We have 9 crystals that contain bismuth. We want one with a band gap of 1.659 eV, give or take 0.060 eV. Each candidate is calculated in turn, using LDA in FLEUR MaX-R8.1. Before these calculations, each structure was relaxed with HSE06. To guide the choice, we use the mean atomic mass. It is known for all candidates, as listed below.

<table>
<tr><th>candidate</th><th>structure</th><th>mean atomic mass (u)</th></tr>
<tr><td>Cs2AgBiBr6</td><td>Fm-3m</td><td>106.2</td></tr>
<tr><td>LaBiO4</td><td>C2/c</td><td>68.6</td></tr>
<tr><td>Li3BiO4</td><td>I-43m</td><td>36.7</td></tr>
<tr><td>TaVBi2O8</td><td>I-4m2</td><td>64.8</td></tr>
<tr><td>Bi2TeO2</td><td>I4/mmm</td><td>115.5</td></tr>
<tr><td>BiVO4</td><td>I4_1/amd</td><td>54.0</td></tr>
<tr><td>BaSrScBiO6</td><td>R3</td><td>57.5</td></tr>
<tr><td>Cs2AgBiCl6</td><td>Fm-3m</td><td>79.5</td></tr>
<tr><td>Ba2TaBiO6</td><td>R-3</td><td>76.1</td></tr>
</table>

We can use a trend seen in crystals that contain bismuth. Those with a higher mean atomic mass mostly have a smaller band gap.

First up: Ba2TaBiO6. We get a band gap of 2.484 eV.

Above the target, so the next candidate should have a higher mean atomic mass. Cs2AgBiBr6, at 106.2 u, gives 1.166 eV.

With the result below the target, the search moved to Cs2AgBiCl6, whose mean atomic mass is lower at 79.5 u, and obtained 1.650 eV.

This crystal meets the target, 1.659 eV, and we stop after three runs.